In this example we had 13 films that contain arsenic and wanted to find one with an ionisation energy of 5.8 eV, within 0.1 eV. We calculated the ionisation energy with PBE in GPAW 26.7.0, one candidate at a time. The band gap of each candidate was already known from earlier calculations. We listed these values in the table below.

| candidate | crystal structure | film | band gap (eV) |
|---|---|---|---|
| AlGa2SbAs2(010) | Cm | 8.4 Å | 0.969 |
| AlGa3Bi2As2(010) | Cm | 4.3 Å | 1.145 |
| Al5Ga5Sb4As6(11-20) | – | 10 Å, Sb at the surface | 0.439 |
| Ga2SbAs(11-20) | P3m1 | 10.6 Å | 0.730 |
| GaInAsN(11-20) | P3m1 | 7.4 Å | 0.322 |
| LiGaAsI(11-20) | R3m | 6.2 Å | 0.914 |
| AlGaBiAs(11-20) | R3m | 10.8 Å | 0.270 |
| Ga2InBiAs2(11-20) | P3m1 | 4.3 Å | 1.233 |
| GaInAs2(11-20) | P3m1 | 4.2 Å | 1.766 |
| GaB2As3(100) | Imm2 | 3.6 Å | 1.388 |
| Al2AsP(010) | Cm | 4.0 Å | 2.091 |
| CaGa2As2(11-20) | R-3m | 4.0 Å | 1.046 |
| Al6SbAs4P(010) | Cm | 12.3 Å | 0.886 |

We used a trend seen in earlier results for films that contain arsenic: those with a larger band gap mostly had a higher ionisation energy. This guided which candidate we picked.

The search started with Al5Ga5Sb4As6(11-20). The calculation gave 4.5 eV. We were below the target. Following the rule of thumb, we tried Al2AsP(010), whose band gap of 2.091 eV is larger. The result was 5.8 eV. Since this matched the target of 5.8 eV closely enough, we had found the crystal we wanted.